## Adjusting biaxial strain in the (11-20) plane to reach a target band gap in Mg2GeSnO6 (R3)

This search looks for the biaxial strain in the (11-20) plane that brings the band gap of Mg2GeSnO6 (R3) to 2.5 eV within 0.1 eV. All runs use SCAN in GPAW. Before these calculations, all structures were relaxed with PBE. At present, the calculations can be carried out at -2, -1, 0, +1 and +2 % only.

At 0 %, the first result is 2.8 eV. Next comes +2 %, because the value is too high and one run alone does not tell which way to go. This gives 2.5 eV. The search is complete after two runs, since the value meets the tolerance.